At what pressure does the minimum direct gap of CsAu (CsCl type) reach 0.68 eV within 0.03 eV? Runs with PBEsol in Quantum ESPRESSO 7.5 settle this. Calculations are available only at 0, 1.5, 3 and 4.5 GPa, so the answer must be chosen from these settings.

The first run, at 1.5 GPa, gives 1.05 eV.

With the value above the target and no slope available from one run, a second run is made at 4.5 GPa, giving 0.69 eV. The result is within the tolerance, which ends the search after two runs.